### Mean nearest-neighbour distance of Ni3PtSi3Ge (Pm) as a function of shear strain between [010] and [100]

Target: a mean nearest-neighbour distance of 2.338 Å for Ni3PtSi3Ge (Pm), within 0.001 Å. Setting varied: shear strain between [010] and [100]. Method: PET-OMat-S in UPET. The data set covers 0, +1.5, +3 and +4.5 % and no other settings.

The first run, at +4.5 %, gives 2.334 Å. At the end setting of the first run, the value was too low. So the search can only move one way. +1.5 % comes next, with a result of 2.341 Å. A linear estimate places the target at about +2.8 %. So the next run is at +3 %, which gives 2.338 Å. This matches the target of 2.338 Å within the tolerance. The search stops after three runs.